We look for a density of states near the Fermi level of 0.432 states/eV per atom, within 0.005 states/eV per atom, among 10 crystals of space group Pmmm that contain silicon. One crystal is calculated at a time. The method is r2SCAN, and the program is VASP. The input structures had been relaxed with PBE.

Below is the mean atomic mass of each candidate, known before the search.

```
candidate   mean atomic mass (u)
Ni3Pt3Si2                 102.19
Hf2NbVSi4                  76.65
Pd3Pt3Si2                 120.08
ZrHfSi2                    81.47
HfTi2TaSi4                 70.94
Fe3Ni3Si2                  49.97
Ti2SiGe                    49.11
Hf2TaVSi4                  87.65
HfTaNb2Si4                 82.20
ZrTiSi2                    48.82
```

Among crystals of space group Pmmm that contain silicon, a higher mean atomic mass usually goes with a lower density of states near the Fermi level. The search uses this to pick the next candidate.

The search starts with HfTi2TaSi4. The result is 0.530 states/eV per atom. The result is above the target. The next candidate should have a higher mean atomic mass. That is Ni3Pt3Si2, at 102.19 u, which gives 0.433 states/eV per atom. The result is within the tolerance of the target. This crystal is the answer, found after two runs.